Finding a crystal with a given entropy at 298 K among crystals that contain titanium

Among 11 crystals that contain titanium, we looked for an entropy at 298 K of 16.76 J/(K·mol of atoms), within 0.70 J/(K·mol of atoms). The entropy at 298 K was computed with PET-OMAD-S in UPET 0.3.1 for one candidate at a time. The table below lists the volume per atom of each candidate from earlier calculations.

| candidate | volume per atom (Å³) |
|---|---|
| TiSiC2 (P3m1) | 11.595 |
| TiMo3 (Cmmm) | 15.346 |
| TiTaNb2 (Heusler) | 17.236 |
| TiIr3 (Cu3Au type) | 14.057 |
| TiBeSi (P6_3/mmc) | 12.275 |
| TiRe (CsCl type) | 14.654 |
| Ti3PbB (Pm-3m) | 16.052 |
| TiNiSb (half-Heusler) | 16.864 |
| TiOs (CsCl type) | 14.336 |
| TiPtSn (half-Heusler) | 19.408 |
| TiTaMo2 (Heusler) | 15.834 |

The choice of candidates followed a trend from earlier results for crystals that contain titanium. In these, the volume per atom and the entropy at 298 K mostly rise together. The first calculation, for TiTaNb2, gives 38.71 J/(K·mol of atoms). The result exceeds the target. TiBeSi, with its smaller volume per atom of 12.275 Å³, gives 16.91 J/(K·mol of atoms). This crystal meets the target of 16.76 J/(K·mol of atoms), and the search ends.